At what biaxial strain in the (001) plane does the volume per atom of Ta3NbO10 (Pmm2) reach 12.927 Å³, to within 0.010 Å³? We answer this with PBE calculations in VASP. Since calculations could be done at 0, +0.5, +1 and +1.5 % only, the question must be answered among these values.

The search opens with a run at +0.5 %, which gives 12.835 Å³. At present the result is too low. We know that stretching a crystal usually gives it more volume, and this points towards +1.5 %. That setting gives 13.019 Å³. Fitting a straight line to the last two runs puts the target at about +1.00 %. We take +1 %, as close as we can get, and find 12.925 Å³. We have thus reached 12.927 Å³ within the tolerance, and the search finishes here.